### Finding the shear strain between [001] and [010] that sets the band gap of HfB2O5 (P2_1/c)

At which shear strain between [001] and [010] does the band gap of HfB2O5 (P2_1/c) reach 4.43 eV, within 0.01 eV? We answer this with PBE calculations in VASP. Calculations exist for 0, +2.25, +4.5 and +6.75 % and for no other settings.

The first run, at 0 %, gives 4.45 eV. After a first run at the end of the range that came out too high, only one direction is left. +2.25 % gives 4.43 eV. The result meets the tolerance. We stop here.